Share of Te replaced by Se required for a target lattice parameter b in Li2YSbTe4 (P2/m)

This entry documents a search for the share of Te replaced by Se at which Li2YSbTe4 (P2/m) attains a lattice parameter b of 4.165 Å (tolerance 0.003 Å), using PET-OMAD-S in UPET 0.3.1. The search is restricted to the computed settings, namely 0, 25, 50, 75 and 100 %.

At 100 %, the initial calculation yields 4.004 Å. A value that is too low at the outermost setting leaves only one direction open. This was the outcome of the first run, and the search continued with 75 %, which gave 4.066 Å. From the last two points, a linear estimate puts the target at roughly 35 %. The nearest setting is 25 %, where the result is 4.173 Å. The results at 25 % and 75 % bracket the target. A run at the intermediate setting 50 % gives 4.160 Å. The search ends without a match. Settings 25 % and 50 % are neighbours, and their results bracket 4.165 Å, yet both fall outside the tolerance. Linear interpolation places the target at roughly 40 %. The nearest result is that of 50 %, namely 4.160 Å.